For HfSe2 (CdI2 type), we search for the strain along [1-100] under uniaxial stress that brings the transverse strain to 0.288 %, allowing a deviation of 0.030 %. All runs use HSE06+D3 in VASP. Only the following settings are available for runs: -1.6, -0.8, +0.8 and +1.6 %.

Starting at −0.8 %, we find 0.135 %.

The value so far is too low. Since a crystal that is stretched in one direction usually shrinks across it, the next setting should be −1.6 %. The run at −1.6 % gives 0.269 %. That is within the tolerance, and the search is complete.